The task is to find the strain along [111] under uniaxial stress at which Si4Ge3C (P-43m) has a mean nearest-neighbour distance of 2.132 Å, to within 0.001 Å. The calculations use PET-OMAD-S in UPET. The data set covers the settings -1.5, -1, -0.5 and 0 % and no others.

Run one is made at -1.5 %. It gives 2.125 Å. The value so far is too low. Since stretching a crystal usually moves its atoms apart, the next setting to try is -0.5 %, which gives 2.132 Å. This is close enough to 2.132 Å to stop, after two runs in total.